We searched for the pressure at which KBiO2 (R-3m) had a lattice parameter a of 3.567 Å, allowing a deviation of 0.006 Å. All runs used PET-OMat-S in UPET. We restricted ourselves to 0, 2.5, 5 and 7.5 GPa, because no calculations could be carried out at any other setting.

At 0 GPa, the first calculation gave 3.620 Å. At this point the value was too high. We knew that pressure usually shortens the lattice parameters, so we chose 5 GPa as the next setting, on the side that this pointed to. It gave 3.556 Å. Since the target fell between the values at 0 GPa and 5 GPa, the next run was at 2.5 GPa, in between. The result was 3.586 Å. Neither 2.5 GPa nor 5 GPa gave a result within the tolerance, although the target of 3.567 Å fell between them, and no setting lay between these two. The best we could do was 5 GPa, at 3.556 Å. Drawing a straight line between the two results, we estimated that the target would be reached at about 4.1 GPa.

Here are all of the runs from this walkthrough, listed in the order they were made.

\begin{tabular}{lr}
\hline
pressure (GPa) & a (Å) \\
\hline
0 & 3.620 \\
5 & 3.556 \\
2.5 & 3.586 \\
\hline
\end{tabular}